This search looks for the strain along [001] under uniaxial stress that brings the mean nearest-neighbour distance of AlGa3P4 (Pmm2) to 2.3729 Å, with a tolerance of 0.0004 Å, using PBE calculations run in VASP 6.6.1. The available settings for this search are -3, -2, -1 and 0 %, so the answer has to be taken from these alone.

The first run, at 0 %, gives 2.3815 Å.

Because stretching a crystal usually moves its atoms apart, a result that is too high tells us which side of the range to try next. We therefore choose −1 % and obtain 2.3783 Å.

Based on a linear estimate through the last two runs, the target should lie at about −2.7 %. At −3 %, the nearest available setting, the result is 2.3729 Å.

This is within the tolerance, and the search ends with three runs in total.